# Finding the right share of Sc replaced by In for a chosen Poisson's ratio in ScN (rock salt)

At which share of Sc replaced by In does the Poisson's ratio of ScN (rock salt) reach 0.1715, within 0.0040? Calculations with PET-OMAD-S in UPET can answer this. Runs were possible at a fixed set of settings only. These were 0, 25, 50, 75 and 100 %.

The first run is at 100 %. It gives 0.2571. The search began at an extreme setting. The result came out too high. Only settings on one side can bring it down, so 50 % is next. The new value is 0.2359. That step went the right way but not far enough. So we go on to 0 %. It gives 0.1701. The value is within the tolerance. No further runs are needed.